At which strain along [0001] under uniaxial stress does the minimum direct gap of AlGaIn6N8 (P3m1) come to 0.402 eV, within 0.003 eV? This question is addressed by PBEsol calculations performed with Quantum ESPRESSO 7.5. No settings other than -4.5, -3, -1.5 and 0 % were included in the calculations.

A first run is performed at 0 % and gives 0.297 eV. The starting setting lay at the end of the available range and produced a value that was too low. Only settings on one side are thus admissible, and -3 %, tested next, gives 0.403 eV. As this matches 0.402 eV within the tolerance, the procedure is complete after two runs.